Among 10 crystals of space group C2/m, we look for a band gap of 1.386 eV, within 0.100 eV, and run optB88-vdW in SIESTA on one candidate at a time. The structures come from a prior relaxation with r2SCAN+D3(BJ). The known mean atomic mass of all candidates appears in the table below.

| candidate | mean atomic mass (u) |
|---|---|
| ZrHfMo4O16 | 41 |
| ZrMo2O8 | 37 |
| Pt3Te4Se2 | 139 |
| AlSe | 53 |
| In3Se4 | 94 |
| PtSn2S6 | 69 |
| In3Te4 | 122 |
| HfMo2O8 | 45 |
| HfSeS | 97 |
| Sb2AsTe2 | 115 |

Earlier results for crystals of space group C2/m show that those with a higher mean atomic mass mostly have a smaller band gap. This guides the choice of candidates. We begin with HfMo2O8, which gives 2.987 eV. The result exceeds the target. We therefore pick In3Se4, whose mean atomic mass is higher at 94 u, and obtain 0.000 eV. From a linear estimate, the target lies at a mean atomic mass of about 71 u. Among the candidates left, PtSn2S6 is closest with 69 u, giving 1.230 eV. Since the value lies below the target, we choose a lower mean atomic mass and calculate AlSe (53 u), which gives 1.384 eV. This crystal is the one the search looks for, so it ends here.